Using VASP 6.6.1 at the LAK level, we search for the strain along [0001] under uniaxial stress at which VWCN (R3m) attains a Fermi velocity of 4.84 ×10⁵ m/s, to within 0.01 ×10⁵ m/s. The calculations employ structures relaxed in advance with r2SCAN. No settings other than -2, -1, 0, +1 and +2 % were included in the calculations.

The first calculation, at 0 %, gives 4.73 ×10⁵ m/s. With the result too low and only one point available, the trend cannot be inferred, so we also calculate at +1 %, obtaining 4.79 ×10⁵ m/s.

A linear estimate based on the last two runs places the target near +1.8 %. The closest setting available is +2 %, which yields 4.83 ×10⁵ m/s. The target is reproduced within the tolerance, and the search terminates at this point.